AlCu2Ag (R-3m): pressure required for a target mean nearest-neighbour distance

Question: at which pressure does the mean nearest-neighbour distance of AlCu2Ag (R-3m) reach 2.53 Å, within 0.01 Å? Answered by calculations with PBE in VASP 6.6.1. Settings that can be run are limited to 0, 4, 8 and 16 GPa.

Run 1, at 0 GPa, gives 2.56 Å.

Current value: too high. Since pressure usually brings the atoms closer together, the next setting is 8 GPa. Result: 2.51 Å.

A straight line through the last two runs reaches the target at about 4.8 GPa. Nearest available setting 4 GPa: 2.53 Å.

The target was 2.53 Å, and this result is within tolerance. Done.